# Which of the crystals that contain oxygen has the wanted bulk modulus

This search runs through 13 crystals that contain oxygen, one calculation at a time, until one has a bulk modulus of 201.4 GPa, within 4.0 GPa. All calculations use rigid-ion Morse in LAMMPS 22 Jul 2025. For each of the candidates, the volume per atom is known from previous calculations:

| candidate | structure | volume per atom (Å³) |
|---|---|---|
| Ca6GeO8 | Fm-3m | 13.923 |
| CaZn6O7 | Imm2 | 12.364 |
| Ba4Si3GeO12 | P1 | 16.760 |
| ZrAl2O5 | Cmcm | 11.214 |
| TiCo2SnO6 | R3 | 11.037 |
| CaMgTi2O6 | Imm2 | 10.837 |
| MgGeO3 | Cm | 10.879 |
| SiGeSn2O8 | P2_1 | 10.351 |
| SrSnO3 | cubic perovskite | 13.464 |
| BaSrZrO4 | Cmcm | 16.459 |
| Mg3ZnO4 | P3m1 | 11.953 |
| BaZrFe2O6 | R3 | 12.336 |
| SrCaO2 | P-6m2 | 15.342 |

For crystals that contain oxygen, earlier results suggest a useful rule: where the volume per atom is larger, the bulk modulus is mostly lower. This helps decide which candidate to try. For BaZrFe2O6, tried first, the bulk modulus is 147.0 GPa. The result is below the target. Turning to a crystal with a smaller volume per atom, we pick SiGeSn2O8 (10.351 Å³) and get 247.7 GPa. Following a straight line through the latest pair of results gives a volume per atom of about 11.264 Å³. At 11.214 Å³, ZrAl2O5 is the closest candidate left, and it gives 200.3 GPa. ZrAl2O5 meets the target with 200.3 GPa, after three runs.